We require the pressure that brings the lattice parameter c of ReB2 (P6_3/mmc) to 7.4238 Å (tolerance 0.0030 Å). Runs were made with GPAW 26.7.0 at the r2SCAN level. Runs are limited to 0, 1.5, 3 and 6 GPa, and no intermediate settings are available.

Starting at 0 GPa, the value obtained is 7.4472 Å. Because pressure usually shortens the lattice parameters, a value that is too high points towards 3 GPa. That setting is run next and yields 7.4325 Å. A straight line through the last two runs suggests 4.8 GPa. The nearest setting that can be used is 6 GPa, giving 7.4183 Å. The search ends without a match. Settings 3 GPa and 6 GPa are adjacent and bracket the target of 7.4238 Å, yet both fall outside tolerance. 6 GPa comes closest with 7.4183 Å, and linear interpolation places the target at roughly 4.8 GPa.